To find which of 13 crystals that contain selenium reaches a formation energy of -0.4976 eV/atom within 0.0400 eV/atom, the formation energy is calculated for one candidate after another with rev-vdW-DF2 in VASP 6.6.1. The table lists the volume per atom of every candidate, taken from earlier calculations.

| candidate | structure | volume per atom (Å³) |
|---|---|---|
| TiMoTeSe3 | P2_1/m | 22.082 |
| VPtTe2Se2 | P3m1 | 23.330 |
| TiSn4Se8S2 | P3m1 | 24.849 |
| HfMoSnSe6 | P3m1 | 23.665 |
| ReMoSe2S2 | P3m1 | 18.843 |
| Te3SeC | Cm | 25.610 |
| HfSnSe2S2 | P2/m | 24.372 |
| NbPt2Te3Se3 | P3m1 | 23.851 |
| SbAsTeSe2 | P2/m | 26.835 |
| P2Te2Se | R-3m | 24.279 |
| Hg4Se3S | Cm | 26.708 |
| Ge3SnSe4S4 | P1 | 26.940 |
| BePbSeS | P6_3mc | 22.334 |

For crystals that contain selenium, previous results link a larger volume per atom to a higher formation energy in most cases, which informs the next choice. For ReMoSe2S2, the first candidate, the formation energy comes out as -0.5469 eV/atom. Since the value is below the target, a candidate with a larger volume per atom follows: TiMoTeSe3, at 22.082 Å³. Result: -0.7994 eV/atom. TiMoTeSe3 does not follow the rule of thumb: its result moved away from the target. Other factors besides volume per atom play a part. To bring the value up, HfMoSnSe6 is taken next, with a larger volume per atom of 23.665 Å³. It gives -0.6370 eV/atom. Joining the last two results by a straight line, the target corresponds to a volume per atom near 25.024 Å³. Next is TiSn4Se8S2, at 24.849 Å³, giving -0.5180 eV/atom. This is the crystal that was looked for, after four runs.